## Which share of Mo replaced by W yields the wanted lattice parameter a in NbMo2 (CdI2 type)

The goal is the share of Mo replaced by W at which NbMo2 (CdI2 type) has a lattice parameter a of 4.461 Å, to within 0.002 Å. Each run uses LDA in VASP. The choice of setting is limited to 0, 25, 50, 75 and 100 %.

Start at 100 %. This gives 4.491 Å. The value from the first run is too high. That run used an extreme setting, so every remaining setting lies on one side. We try 75 % next and get 4.482 Å. A straight line through the last two runs reaches the target near 17 %. The nearest available setting is 25 %, which gives 4.464 Å. The value is still short of the target, though moving the right way. The next run, at 0 %, gives 4.456 Å. The search ends without a match. The target, 4.461 Å, lies between the results for 0 % and 25 %, and both miss the tolerance. Closest: 25 %, giving 4.464 Å. Linear interpolation puts the target near 16 %.